From 10 crystals of space group P-4m2 that contain arsenic, a crystal is to be identified whose lattice parameter a is 4.429 Å, within 0.050 Å. The lattice parameter a is obtained one candidate at a time from LDA calculations in CP2K.

The table below lists the mean atomic mass of each candidate, which is already known.

```
candidate  mean atomic mass (u)
AlGa2AsN4                    37
B2AsN                        28
In2SbAs                     107
In4Sb3As                    112
AlInAs2                      73
AlSbAs2                      75
In2AsP                       84
ZnSnAs2                      83
InBAs2                       69
Al3InAs4                     62
```

Earlier results for crystals of space group P-4m2 that contain arsenic show that those with a higher mean atomic mass mostly have a larger lattice parameter a. This guides the choice of candidates.

For In4Sb3As, the first candidate, the calculation gives 4.500 Å.

The result lies above the target. The next choice is therefore In2AsP, whose mean atomic mass of 84 u is lower. Its result is 4.202 Å.

The last two results, joined by a straight line, point to a mean atomic mass of about 105 u. The nearest candidate left is In2SbAs (107 u), which gives 4.426 Å.

This lies within the tolerance, and the crystal is accordingly the one sought.